To find the biaxial strain in the (0001) plane at which Na2TaNbO6 (R3) has a density of 5.279 g/cm³ (within 0.010 g/cm³), I ran a series of PBE calculations with the unnamed plane-wave code. Runs are only possible at -1.5, -0.75, 0, +0.75 and +1.5 %, so the answer has to come from one of those settings.

The first run, at 0 %, gives 5.187 g/cm³. Because stretching a crystal usually lowers its density, a result that is too low points toward −1.5 %. Running that setting gives 5.300 g/cm³. The target lies between the results at −1.5 % and 0 %, so the next run is at −0.75 %, in between, and it gives 5.243 g/cm³. The target of 5.279 g/cm³ lies between the results for −1.5 % and −0.75 %, which are neighbouring settings, but neither result is within the tolerance. The closest is −1.5 % at 5.300 g/cm³, and a straight line between the two results would reach the target at about −1.22 %.

To keep track of everything, I have put all the runs in one table, in the order they were done.

| strain (%) | density (g/cm³) |
|---|---|
| 0 | 5.187 |
| −1.5 | 5.300 |
| −0.75 | 5.243 |